Choosing the biaxial strain in the (001) plane that gives SiGe (zinc blende) a wanted maximum zone-centre phonon frequency without LO shift

The task is to find the biaxial strain in the (001) plane that gives SiGe (zinc blende) a maximum zone-centre phonon frequency without LO shift of 418.82 cm⁻¹. The result may differ from the target by 0.80 cm⁻¹. Each run uses PET-OMAD-S in UPET 0.3.1. Runs can be carried out at -2.25, -1.5, -0.75 and 0 % and at no other settings.

At 0 %, the first run gives 402.53 cm⁻¹. The first run was made at a setting at one end of the range, and its value was too low, so only settings on one side remain. The next run therefore uses -1.5 %, which gives 413.68 cm⁻¹.

A straight line through the two latest runs suggests about -2.19 %. The run is made at -2.25 %, the closest available setting. It gives 418.83 cm⁻¹. The result falls inside the tolerance. The search is complete.

The following table collects every run described so far. The rows follow the order of the calculations.

| strain (%) | max. phonon at Γ, no LO shift (cm⁻¹) |
|---|---|
| 0 | 402.53 |
| -1.5 | 413.68 |
| -2.25 | 418.83 |